## Crystals of space group P3m1: locating a target elastic constant C33

Which of 10 crystals of space group P3m1 has an elastic constant C33 of 61.7 GPa, within 10.0 GPa? Candidates are calculated one after another with PET-OMat-S in UPET 0.3.1.

The table lists the mean nearest-neighbour distance for each candidate, known from earlier calculations.

```
candidate      mean nearest-neighbour distance (Å)
TaNbWC3                                      2.209
AlGaIn2As4                                   2.554
Ni2AgIr3                                     2.589
Sr2SbCl                                      3.079
CsNaNbSe2                                    2.891
Zn6Se5S                                      2.451
MnCdTe2                                      2.773
MgCd4Hg3Se4S4                                2.584
MgZn3Te2Se2                                  2.570
In4B4As3PN4                                  1.840
```

Earlier results for crystals of space group P3m1 show that those with a larger mean nearest-neighbour distance mostly have a lower elastic constant C33. This guides the choice among the candidates.

The first candidate is MgCd4Hg3Se4S4, with an elastic constant C33 of 80.3 GPa. Too high a value calls for a larger mean nearest-neighbour distance. The candidate MnCdTe2, with 2.773 Å, is calculated next and gives 60.5 GPa. Here the crystal that was looked for is found, and no further candidates are needed.